Among 11 films that contain tellurium, we search for one with an ionisation energy of 4.996 eV, within 0.040 eV, calculating each candidate in turn with PBE in CP2K 2026.2.

Earlier work has calculated the band gap for all candidates. The table lists them.

```
candidate	crystal structure	film	band gap (eV)
Cs2TeCl6(111)	Fm-3m	6.2 Å	2.74
SnTe(001)	rock salt	16.0 Å	0.43
Ge2SnTeSe2(11-20)	P3m1	4.1 Å	1.02
Zn3Cd2Te3Se2(11-20)	R3m	8.7 Å	1.56
Hg3Te2Se(110)	–	14 Å, Se at the surface	0.16
Sc2GeTe2Se2(100)	Imm2	5.7 Å	0.69
SnPbTe2(11-20)	R-3m	4.6 Å	0.99
LiGaTe2(11-20)	R3m	6.6 Å	1.06
GeSnTeS(010)	Cm	8.4 Å	0.88
Y2Te2O(11-20)	P-6m2	6.0 Å	0.71
CdSnTe3(11-20)	R3m	8.9 Å	0.73
```

Earlier results for films that contain tellurium show that those with a larger band gap mostly have a higher ionisation energy as well. This trend guides the choice of candidates. First up is Ge2SnTeSe2(11-20), yielding 4.878 eV. Too low. We turn to LiGaTe2(11-20), whose band gap is larger at 1.06 eV, and obtain 5.016 eV. This is the crystal the search is after, found after two runs.